This search asks which strain along [11-20] under uniaxial stress gives Sc2O3 (P-3m1) a mean nearest-neighbour distance of 2.079 Å, with a tolerance of 0.001 Å. The answer comes from a series of calculations with PBEsol in VASP 6.6.1. Only 0, +1.2, +2.4 and +3.6 % are available as settings for the runs, and any answer must be chosen from among them.

A first run at +1.2 % gives us 2.086 Å. The value is above the target. Since one run does not show the direction, we try +3.6 % next and get 2.074 Å. A straight line through the last two runs reaches the target at about +2.6 %. The nearest setting available is +2.4 %, and it gives 2.078 Å. The result lies within the tolerance, which means the search is finished. Reaching 2.079 Å took three runs.